A change in volume per atom of 2.23 %, within 0.30 %, is looked for among 13 indium-doped crystals that contain oxygen. Candidates are calculated singly with PBE in VASP 6.6.1.

Values of distance to the site's neighbours, known for each candidate from previous calculations, are summarised in the following table.

| candidate | crystal structure | defect | mean distance to neighbours (Å) |
|---|---|---|---|
| Ba2ZrPbO6 | P4/mmm | In-doped, cell of 40 atoms | 2.1693 |
| SiSn3O8 | Cmmm | In-doped, cell of 24 atoms | 2.1486 |
| Hf2NbRuO8 | Cmm2 | In-doped, cell of 24 atoms | 2.1876 |
| Al2O3 | R-3c | In-doped, cell of 40 atoms | 2.1317 |
| Si3GeO8 | Cmmm | In-doped, cell of 24 atoms | 2.0754 |
| Ba2ZrHfO6 | P4/mmm | In-doped, cell of 40 atoms | 2.1845 |
| MgZn4CdO6 | P3m1 | In-doped, cell of 36 atoms | 2.1178 |
| ZnAl4CdO8 | F-43m | In-doped, cell of 56 atoms | 2.0565 |
| SiGeO4 | Cmmm | In-doped, +1.6% biaxial strain in the (001) plane, cell of 24 atoms | 2.0770 |
| TiMnO3 | R-3 | In-doped, cell of 40 atoms | 2.1887 |
| HfSn3O8 | P2/m | In-doped, cell of 24 atoms | 2.1678 |
| YNbSi2O8 | I-4 | In-doped, cell of 24 atoms | 2.1051 |
| IrWO4 | Cmmm | In-doped, cell of 24 atoms | 2.1762 |

Previous calculations on indium-doped crystals that contain oxygen mostly show a smaller change in volume per atom for those with a larger distance to the site's neighbours. The search was guided accordingly.

The first candidate is In-doped SiSn3O8, for which 1.46 % is obtained. The result is below the target. In-doped MgZn4CdO6, whose distance to the site's neighbours is smaller (2.1178 Å), is calculated next, and 2.08 % is obtained. This crystal is therefore the one that was sought, and the search ends after two runs.